At which biaxial strain in the (0001) plane does the volume per atom of ScGaAu (P6_3mc) come to 18.851 Å³, within 0.020 Å³? We answered this with PBE calculations in VASP. Only -1.6, -0.8, 0, +0.8 and +1.6 % are available as settings for the runs.

Starting at +0.8 %, we obtain 18.743 Å³. The current result is too low. Because stretching a crystal usually gives it more volume, the search moved to +1.6 %, which gave 18.852 Å³.

This is within the tolerance, and the search ends. The exact value of 18.851 Å³ corresponds to about +1.593 %, interpolated between the runs.